Worked exercise: using PET-MAD-S 1.6 in UPET 0.3.1, determine the share of In replaced by Ga for which the Debye temperature of InAs (zinc blende) equals 321.95 K to within 5.00 K. Runs are available at 0, 25, 50, 75 and 100 % only, so the answer must be sought among these settings.

We begin at 75 % and obtain 296.16 K. We are below the target, but with only one point we cannot say which way to move. A run at 50 % gives 272.10 K. The direction was wrong, so 100 %, on the opposite side, comes next, giving 323.65 K. This lies within the tolerance, so we are finished after three runs.